The aim is a mean nearest-neighbour distance of 2.0872 Å for ZrIn2PbO6 (R32), within 0.0005 Å, and the setting to vary is the pressure. Each run is an r2SCAN calculation in VASP. Keep in mind that the only settings I am able to compute are 0, 1.5, 3 and 4.5 GPa.

The first run, at 0 GPa, gives 2.0903 Å.

Since the value is too high and pressure usually brings the atoms closer together, I shift to 1.5 GPa. The result there is 2.0869 Å.

This is near enough to 2.0872 Å, and the search is finished.